## Screening films with (110) faces by minimum direct gap

Using RPBE in SIESTA 5.4.2, we go through 8 films with (110) faces one at a time, looking for a minimum direct gap of 2.7 eV within 0.1 eV.

The table lists the mean nearest-neighbour distance of each candidate, as known from earlier calculations.

```
candidate	crystal structure	film	mean nearest-neighbour distance (Å)
TiO2(110)	rutile	13.1 Å	1.8821
SiGeO4(110)	I4_1md	6.5 Å	1.7955
AlN(110)	zinc blende	14.0 Å	1.8813
LuN(110)	rock salt	10.1 Å	2.2569
KNaAu2(110)	P4/mmm	5.3 Å	3.1463
BSb(110)	zinc blende	3.7 Å	2.2316
Sn4PbTe5(110)	I4/mmm	9.7 Å	3.1889
ZrSiO4(110)	I4_1/amd	9.4 Å	1.7426
```

For films with (110) faces, earlier results suggest a simple rule: a larger mean nearest-neighbour distance mostly means a smaller minimum direct gap. We follow it here.

Our first calculation, for TiO2(110), gives 2.1 eV. Too low, so we move to a smaller mean nearest-neighbour distance and try ZrSiO4(110) (1.7426 Å), which gives 4.2 eV. A straight line through the last two results puts the target at a mean nearest-neighbour distance of about 1.8422 Å. Of those left, AlN(110) comes nearest (1.8813 Å), and it gives 2.7 eV. So this is the crystal we wanted, and the search ends here.